Here the goal is a pressure of −0.2 GPa for Lu (bcc), within 0.3 GPa, and the setting to vary is volume per atom. All runs use RPBE in the unnamed code. Keep in mind that calculations could only be done for 29.896, 31.142, 33.633 and 34.879 Å³.

First try: 29.896 Å³, which gives 1.8 GPa. So far the result is too high, and a smaller volume means a higher pressure. That points to 33.633 Å³, and running it gave −2.7 GPa. From a linear estimate through the last two runs, the target should be near 31.6 Å³. The closest available setting, 31.142 Å³, gives 0.0 GPa. With that, the target is met within tolerance and no further runs are needed.